### Share of Sn replaced by Hf as a means of setting the density of SiGeSn2O8 (Immm)

Calculations with MACE-MPA-0, run in MACE, are used to locate the share of Sn replaced by Hf at which the density of SiGeSn2O8 (Immm) comes to 6.837 g/cm³, with a tolerance of 0.080 g/cm³. Calculations are available at 0, 25, 50, 75 and 100 % and at no other settings.

We begin at 75 %, where the calculation yields 7.207 g/cm³. This is too high. Since a single run does not show in which direction to move, a second run is made at 100 %. It gives 7.594 g/cm³. Drawing a straight line through the two latest points, one expects the target at roughly 51 %. At 50 %, the nearest setting available, the calculation gives 6.821 g/cm³. This lies within the tolerance of the target, and the search ends after three runs.